Target: a surface energy of 0.744 J/m² within 0.020 J/m², among 15 films that contain strontium. Each candidate is calculated in turn with PBE in VASP.

The mean nearest-neighbour distance of the candidates, from earlier calculations:

| candidate | crystal structure | film | mean nearest-neighbour distance (Å) |
|---|---|---|---|
| SrCd2Sb2(11-20) | P-3m1 | 4.8 Å | 2.956 |
| SrCo2As2(101) | I4/mmm | 3.7 Å | 2.455 |
| SrSnO3(001) | Pnma | 8.7 Å | 2.139 |
| Sr2Si(010) | Pnma | 5.2 Å | 3.076 |
| SrPtAs(11-20) | P6_3/mmc | 6.5 Å | 2.693 |
| SrZrO3(001) | Pnma | 5.8 Å | 2.099 |
| Sr2HfTiO6(100) | I4/m | 5.7 Å | 2.026 |
| SrAg2(110) | Imma | 6.2 Å | 2.956 |
| SrZn2As2(11-20) | P-3m1 | 4.3 Å | 2.599 |
| SrIn2P2(11-20) | P6_3/mmc | 8.3 Å | 2.628 |
| SrZnAlSi2(11-20) | P3m1 | 4.2 Å | 2.589 |
| Sr2PdO3(100) | Immm | 3.6 Å | 2.150 |
| BaSrF4(11-20) | R-3m | 6.4 Å | 2.519 |
| SrN2(001) | I4/mmm | 12.6 Å | 1.657 |
| SrMg(110) | CsCl type | 17.8 Å | 3.543 |

Among films that contain strontium, those with a larger mean nearest-neighbour distance have mostly had a lower surface energy in earlier results, which guides the search. Starting with BaSrF4(11-20): surface energy 0.457 J/m². Below the target, so a smaller mean nearest-neighbour distance is tried next. Sr2HfTiO6(100), at 2.026 Å, gives 0.891 J/m². The last two results, joined linearly, point to a mean nearest-neighbour distance of about 2.193 Å. Of those left, Sr2PdO3(100) is closest (2.150 Å). Result 0.761 J/m². Close enough to 0.744 J/m², so this is the crystal sought.